Dependence of the transverse strain of Al2GaInN4 (P-42m) on the strain along [001] under uniaxial stress

The aim here is to find the strain along [001] under uniaxial stress that gives Al2GaInN4 (P-42m) a transverse strain of 0.226 % within 0.050 %. All calculations were done with PET-OMat-S in UPET. Only -1.6, -0.8, +0.8 and +1.6 % can be used as settings.

Starting at -1.6 %, I obtain 0.539 %. At this point the result was too high. It is known that a crystal that is stretched in one direction usually shrinks across it, so the next run used +0.8 % and gave -0.275 %.

A linear estimate from the last two points gives about -0.68 %, so I chose the nearest available setting, -0.8 %. This yields 0.261 %. That is close enough to the target of 0.226 %, and no further runs were needed.